We want the uniaxial stress of Ba2TiNbO6 (P4/mmm) to come to -4.37 GPa, give or take 0.40 GPa, by changing the strain along [100] under uniaxial stress. Each run is a calculation with SevenNet-0 in SevenNet 0.13.0. Only the following settings are available for runs: -2, -1, +1 and +2 %.

The run at -1 % comes first and gives -2.21 GPa. At this stage the value is too high. Physics helps with the next step: more stretching needs more tensile stress. We therefore choose -2 %, which gives -4.57 GPa. We have reached the target of -4.37 GPa within the tolerance, which ends the search. Interpolated between the runs, the value would equal -4.37 GPa at roughly -1.92 %.